We seek the strain along [100] under uniaxial stress for which the calculated volume per atom of Al3Ga3Sb2As3P (Cm) equals 24.38 Å³ within 0.04 Å³. All runs use PBEsol in VASP 6.6.1. For this question, the available settings are -3, -1.5, 0, +1.5 and +3 % only.

At 0 %, the starting point, the result is 24.18 Å³.
The value so far is too low. Since stretching a crystal usually gives it more volume, the next setting is +3 %, which gives 24.56 Å³.
A straight line through the last two runs reaches the target at about +1.6 %. The nearest available setting is +1.5 %, which gives 24.37 Å³.
This agrees with the target of 24.38 Å³ to within the tolerance, which ends the search after three runs.